Among 10 crystals that contain magnesium, the one with a density of 6.21 g/cm³, within 0.10 g/cm³, is sought. The density is calculated for one candidate at a time with PBEsol in SIESTA. Known values of the mean atomic mass are collected for every candidate in the table below.

```
candidate           mean atomic mass (u)
Mg4ZnO5 (I4/m)                     24.26
MgCuO2 (P4/mmm)                    29.96
MgGaN (P4/nmm)                     36.01
Mg2ZnCdTe4 (Cm)                    92.10
Mg2Co3Ni3C2 (Pmmm)                 42.55
Mg5Zn3 (Amm2)                      39.71
MgO (R-3m)                         20.15
MgScGaO4 (R3m)                     29.00
CaMgCo4S8 (F-43m)                  39.76
MgRh2O4 (spinel)                   42.02
```

In earlier results for crystals that contain magnesium, the mean atomic mass and the density mostly increase together. This relation, limited to crystals that contain magnesium, served as a guide in the search.

The search is started with MgScGaO4, which gives 4.24 g/cm³. This result is too low, so a crystal with a higher mean atomic mass is taken next: Mg2Co3Ni3C2, with a mean atomic mass of 42.55 u. It gives 6.69 g/cm³. From a linear estimate, a mean atomic mass of about 39.90 u is expected to give the target. The calculation is therefore performed for CaMgCo4S8 (39.76 u), the closest remaining candidate, giving 3.88 g/cm³. A crystal with a higher mean atomic mass is required because the result lies below the target. MgRh2O4, with a mean atomic mass of 42.02 u, is calculated next and gives 6.23 g/cm³. As this value lies within the tolerance of the target, the search among the crystals was concluded with this candidate.